# Shear modulus among crystals of space group P4/mmm

We have 10 crystals of space group P4/mmm. We want one whose shear modulus is 69.3 GPa, give or take 2.0 GPa. Candidates are calculated one by one with r2SCAN in the unnamed plane-wave code.

Below is the mean nearest-neighbour distance for each candidate. These values come from earlier calculations.

```
candidate  mean nearest-neighbour distance (Å)
In2ICl                                  3.3653
ZrHfSiGe                                2.7027
SrCaO2                                  2.4966
SrCaS2                                  2.9411
Sc2GaCo                                 2.7858
Y2BiSb                                  3.1319
VWSi4                                   2.5401
AgMo3                                   2.7151
Ti2NbAl5                                2.7739
Al4Ni3Rh                                2.4889
```

For crystals of space group P4/mmm, earlier results link mean nearest-neighbour distance and shear modulus. Where the mean nearest-neighbour distance is larger, the shear modulus is mostly lower. That steers the search.

We begin with Sc2GaCo. It gives 53.4 GPa. The value falls short. We choose ZrHfSiGe next, since its mean nearest-neighbour distance, 2.7027 Å, is smaller. It gives 53.5 GPa. A smaller mean nearest-neighbour distance should bring the value up. So we try SrCaO2, at 2.4966 Å. The result is 68.3 GPa. That matches 69.3 GPa. The search ends after three runs.